Looking through films that contain sulfur for a set electron affinity

The task is to find, among 9 films that contain sulfur, one with an electron affinity of 3.528 eV, give or take 0.050 eV. Each candidate is calculated in turn with LDA in GPAW. Before these calculations, the structures had already been relaxed with HSE06.

The band gap of every candidate is known from previous calculations. Here they are.

```
candidate       crystal structure    film  band gap (eV)
ZnAlPS(11-20)                 R3m   5.7 Å           1.14
BeAg2SnS4(100)                I-4  14.1 Å           1.30
Sc2TeS2(010)                 Immm   5.1 Å           1.61
Bi2SO2(001)                  Pnnm   7.6 Å           1.57
Cu2SiS3(110)               Cmc2_1  16.3 Å           1.45
CdHgS2(100)                Pna2_1  14.3 Å           0.70
MgS(11-20)               wurtzite  14.1 Å           3.18
AgSbS(100)                   Pnma  12.3 Å           0.32
Ba2SrS3(001)                 Immm  13.2 Å           1.88
```

In earlier results for films that contain sulfur, those with a larger band gap mostly had a smaller electron affinity. This rule shapes which candidate comes next.

First up is AgSbS(100), with a result of 4.601 eV.

That is too high, so the next candidate should have a larger band gap. The choice is BeAg2SnS4(100), whose band gap is 1.30 eV. It gives 4.219 eV.

Drawing a straight line through the last two results suggests a band gap of about 3.07 eV. Next is MgS(11-20), which comes nearest with 3.18 eV. It returns 3.539 eV.

It lies within the tolerance, so this is the crystal that was sought. The search took three runs.